**Target bulk modulus in crystals of space group Imm2**

Which of 11 crystals of space group Imm2 has a bulk modulus of 301.7 GPa, within 9.0 GPa? We calculate the bulk modulus for one candidate at a time with PBEsol in the unnamed code. Earlier calculations provide the volume per atom for all candidates, as listed here.

| candidate | volume per atom (Å³) |
|---|---|
| In3SbAsP | 29.2 |
| MgCdHg3S5 | 24.6 |
| Ga3Bi2P | 27.3 |
| Cd4HgSe5 | 28.3 |
| Al3SbAsP | 23.9 |
| Ga3SbAsP | 23.6 |
| HfTaVC3 | 10.7 |
| Al2GaB2As5 | 18.8 |
| ScAu7Pt | 16.9 |
| Li3CoNi5Ge3 | 10.9 |
| Ta2NbWO8 | 11.5 |

The choice follows a trend seen in earlier results for crystals of space group Imm2. When the volume per atom is larger, the bulk modulus is mostly lower. The search begins with ScAu7Pt, which gives 171.0 GPa. Below the target, so we move to a smaller volume per atom. HfTaVC3 has 10.7 Å³ and gives 296.0 GPa. This crystal meets the target of 301.7 GPa. The search ends here.